Goal: a density of states near the Fermi level of 0.618 states/eV per atom, within 0.010 states/eV per atom, among 10 films that contain silicon. Candidates are calculated singly with PBEsol in Quantum ESPRESSO 7.5. From earlier calculations, the candidates have the following mean nearest-neighbour distances:

| candidate | crystal structure | film | mean nearest-neighbour distance (Å) |
|---|---|---|---|
| NbSiC2(11-20) | R3m | 8.0 Å | 1.90 |
| CaMnSi(100) | P4/nmm | 7.8 Å | 2.51 |
| CoRuSiGe(100) | P2_1 | 9.3 Å | 2.36 |
| Pt2Si(10-10) | P-62m | 5.6 Å | 2.38 |
| BaPtSi(001) | P2_13 | 13.3 Å | 2.59 |
| Ni3Pt2Si4(111) | – | 9 Å, Pt at the surface | 2.26 |
| Ni2SiGe(010) | P2_1/m | 6.8 Å | 2.27 |
| ZrTiSi4(010) | P-1 | 10.0 Å | 2.47 |
| SrLa3Si4(001) | – | 12 Å, Sr at the surface | 2.75 |
| W2MoSi6(001) | Fmmm | 6.8 Å | 2.54 |

Earlier results hold a useful trend for films that contain silicon. Their densities of states near the Fermi level mostly rise with their mean nearest-neighbour distances, so a larger mean nearest-neighbour distance points to a higher density of states near the Fermi level, and this guides the choice.

We start with Ni2SiGe(010) and obtain 0.430 states/eV per atom. Below the target: the next choice is W2MoSi6(001), with a larger mean nearest-neighbour distance of 2.54 Å, giving 0.690 states/eV per atom. From a straight line through the two latest results, the target lies at a mean nearest-neighbour distance of roughly 2.47 Å. We take ZrTiSi4(010), with 2.47 Å, and obtain 0.503 states/eV per atom. Joining the last two results by a straight line gives a mean nearest-neighbour distance of about 2.51 Å. Among those left, CaMnSi(100), at 2.51 Å, is nearest. Its result is 0.592 states/eV per atom. The search ends without a match. From the results so far and the rule that guided the search, the wanted crystal should have a mean nearest-neighbour distance between 2.51 Å and 2.54 Å. None of the untried candidates falls in that range. The closest result is that of CaMnSi(100), with 0.592 states/eV per atom.